The task is to find the biaxial strain in the (001) plane that brings the mean nearest-neighbour distance of Al4NiCuW2 (P4/mmm) to 2.678 Å within 0.004 Å. To this end, calculations were performed with PET-OMat-S in UPET 0.3.1. Runs are possible at -0.8, 0, +0.8 and +1.6 % and at no other settings.

The initial run was made at -0.8 % and produced 2.642 Å. Because stretching a crystal usually moves its atoms apart, a value that is too low indicates which side of the range to pursue. The run at 0 % was chosen on that basis and yields 2.664 Å. A straight line through the last two runs reaches the target at about +0.51 %. The nearest available setting is +0.8 %, which gave 2.685 Å. Between the neighbouring settings 0 % and +0.8 % the result passes the target of 2.678 Å, yet neither setting lies within the tolerance. The nearest result is that of +0.8 %, namely 2.685 Å. Interpolating linearly, the target would be reached at roughly +0.53 %.